## Biaxial strain in the (0001) plane required for a target minimum direct gap in Al3As2P (P3m1)

The target is a minimum direct gap of 1.872 eV for Al3As2P (P3m1), within 0.010 eV, and the setting to be found is the biaxial strain in the (0001) plane. All runs use PBEsol in VASP. Only the settings 0, +0.5, +1 and +1.5 % can be used for the calculations.

At 0 %, the first calculation gives 2.102 eV.

The starting setting sat at the edge of what is available, and the value it produced is too high. That leaves only settings on one side. Running +0.5 % next gives 2.054 eV.

The value approached the target without reaching it, so the next run moves on to +1.5 %. It gives 1.874 eV.

With this result inside the tolerance, the search for 1.872 eV is complete after three runs.